The question addressed here is at which biaxial strain in the (0001) plane the minimum direct gap of Si3Ge (R3m) comes to 0.92 eV within 0.03 eV. Calculations with PBEsol in GPAW provide the answer. Runs can be carried out at -1.5, -0.75, 0, +0.75 and +1.5 %, and at no other setting.

Starting at 0 %, the calculation returns 1.06 eV. To learn which way to move from a value above the target, a second calculation is carried out at -1.5 %. It gives 1.26 eV. A linear estimate from the last two results places the target near +1.05 %. The closest setting available, +0.75 %, yields 0.90 eV. The target of 0.92 eV is thereby met within the tolerance, and the search ends after three runs.

The runs are summarized below in the sequence in which they were made.

| strain (%) | minimum direct gap (eV) |
|---|---|
| 0 | 1.06 |
| -1.5 | 1.26 |
| 0.75 | 0.90 |